Our goal is an elastic constant C44 of 74 GPa, within 4 GPa, among 16 crystals of three elements. We compute the elastic constant C44 of one candidate after another with MACE-MPA-0+D3(BJ) in MACE. We already know the mean nearest-neighbour distance of each candidate from previous calculations. The values are as follows.

```
candidate	mean nearest-neighbour distance (Å)
CsLaTe2 (R-3m)	3.379
In8Se7S (P3m1)	2.645
KNbSe3 (R3m)	2.668
Al3GaSe6 (R3)	2.500
NbAlC2 (P6_3mc)	2.023
Zr3HfO8 (R-3m)	2.202
HfCdCl6 (R3)	2.484
NaNbO3 (R-3)	2.000
LuYO3 (R32)	2.204
ZrSeS (P3m1)	2.601
YScN2 (P-4m2)	2.160
Yb2SO (P4/mmm)	2.572
SiCO4 (F-43m)	1.409
Mg2Zn5O7 (R3m)	1.985
Ga2TeSe (R3m)	2.499
Ba2Ta2O7 (Fd-3m)	2.136
```

The choice follows a trend seen in earlier results for crystals of three elements. Those with a larger mean nearest-neighbour distance mostly have a lower elastic constant C44. For Ba2Ta2O7, our first candidate, the elastic constant C44 is 94 GPa. Since the value lies above the target, we move to a larger mean nearest-neighbour distance and take LuYO3, at 2.204 Å. It yields 73 GPa. That value matches the target, 74 GPa, and the search ends after two runs.